The task is to find the share of Zn replaced by Mg at which Zn5CdO6 (R3) has a band gap of 2.4 eV. A result within 0.1 eV counts. We use PBE+D3 in GPAW. Before these calculations, each structure was relaxed with PBEsol. Runs are possible at 0, 20, 60, 80 and 100 %, and at no other setting.

First try: 80 %. This gives 2.0 eV. We are too low, and one point says nothing about the slope. Next we run at 60 %, and get 1.7 eV.

That step made things worse. We switch to the other side and test 100 %. It returns 2.4 eV. This is within the tolerance, and the search ends. In total we made three runs.